## Which of the crystals that contain sulfur has the required band gap

Target: a band gap of 5.50 eV, within 0.10 eV. Candidates: 12 crystals that contain sulfur. Method: PBEsol+D3(BJ) in SIESTA, one crystal per run.

The candidates and their known mean atomic mass are listed below.

```
candidate	mean atomic mass (u)
CaCdS2O8 (Amm2)	28.7
Zn3Hg3Te5S (P3m1)	122.3
Zn5SeS4 (I-4m2)	53.4
Ca8Bi4SO (Cmmm)	86.0
CaSO4 (F-43m)	22.7
CdZnS2 (P3m1)	60.5
Ga2SeS (P-6m2)	62.6
Al4Se3S (P3m1)	47.1
Cd8SeS7 (P3m1)	75.2
Zn2TeS (P6_3mc)	72.6
BaBiS2F (P4/nmm)	85.9
SnSeS (Cm)	76.6
```

Earlier results for crystals that contain sulfur show that those with a higher mean atomic mass mostly have a smaller band gap. We use this to guide the choice of the next candidate.

First up is CdZnS2, with a calculated band gap of 1.56 eV.

The result falls short, so we pick CaSO4, with a lower mean atomic mass of 22.7 u. Its result is 5.49 eV.

That result is within the tolerance, so this crystal is the one sought.